We want the pressure at which C (P6_3/mmc) has a lattice parameter c of 4.151 Å, give or take 0.001 Å. I used LDA in SIESTA to find it. The settings available to me are 0, 2, 4, 6 and 8 GPa, and nothing in between.

At 0 GPa, the first result is 4.162 Å. The current value is too high. The relevant fact here is that pressure usually shortens the lattice parameters. Following it, the next setting is 2 GPa. That run gives 4.156 Å. Drawing a straight line through the last two points puts the target near 3.7 GPa. The nearest setting I can use is 4 GPa. It gives 4.151 Å. This is close enough to 4.151 Å. The search ends after three runs.